To determine the share of Ga replaced by In at which Ga2SbAs (P-4m2) attains a volume per atom of 26.96 Å³, within 0.30 Å³, a series of PET-MAD-S 1.6 calculations was carried out in UPET 0.3.1. Only the settings 0, 25, 50, 75 and 100 % can be examined, as the runs are restricted to these values.

Starting at 75 %, the calculation gives 30.02 Å³. The value is too high, but the direction of the required change is not yet known. A calculation at 100 % gives 31.57 Å³. A linear estimate based on the two most recent runs places the target near 26 %, so the next calculation is made at 25 %, the closest available setting. It yields 27.15 Å³. This lies within the tolerance, and the search ended there.